In this example we ask which of 8 crystals of space group P6_222 has a density of 2.27 g/cm³, within 0.30 g/cm³. The density is calculated for one candidate at a time, using PET-OMAD-S in UPET 0.3.1.

For every candidate the mean atomic mass is already known, as listed in the following table.

```
candidate	mean atomic mass (u)
CO2	14.67
WSi2	80.00
HfSn2	138.64
SnO2	50.24
TiSi2	34.68
GeO2	34.88
SiO2	20.03
ZnTe	96.49
```

For crystals of space group P6_222, earlier results suggest a simple rule: where the mean atomic mass is higher, the density is mostly higher as well. We let this rule guide the search.

A first calculation is made for GeO2. The result is 3.53 g/cm³. Since the value is too high, the next candidate should have a lower mean atomic mass. We take SiO2 (20.03 u) and find 2.40 g/cm³. This crystal meets the target within the tolerance, which concludes the search.